Of 15 crystals that contain gallium, the one whose bulk modulus equals 170.01 GPa to within 6.00 GPa is to be identified. Calculations are done singly, with PET-OMAD-S+D3(BJ) using UPET 0.3.1. For each candidate, the formation energy is available from earlier work and is summarised here.

```
candidate      structure  formation energy (eV/atom)
AlGaInN3            P3m1                      -0.681
Al3GaInAs5            Pm                      -0.283
GaAs         zinc blende                      -0.267
AlGa3SbAs3          Amm2                      -0.218
Al3GaSbAs2P           Pm                      -0.268
Al3GaTeSe3            Cm                      -0.489
AlGa3P4            P-43m                      -0.408
Sc2AlGaN4           P3m1                      -1.417
GaInB2N4           P-42m                      -0.406
YSc2GaN4            Cmmm                      -1.616
ScGaN2              R-3m                      -1.241
AlGaInAs3           Imm2                      -0.236
AlGa2As2P           P3m1                      -0.327
Ga5In2P7             R3m                      -0.285
Ga6InN7              R3m                      -0.555
```

In earlier work on crystals that contain gallium, crystals with a higher formation energy have mostly shown a lower bulk modulus. The next candidate is chosen with this in mind. For Al3GaInAs5, the first candidate, the calculation gave 68.53 GPa. The result falls short of the target. The next candidate is therefore ScGaN2, whose formation energy is lower at -1.241 eV/atom. Its result was 223.99 GPa. Too high. Following the rule of thumb, AlGaInN3 was chosen next for its higher formation energy of -0.681 eV/atom, and it gave 170.48 GPa. The result matches the target of 170.01 GPa, so this is the crystal that was looked for. The search took three runs.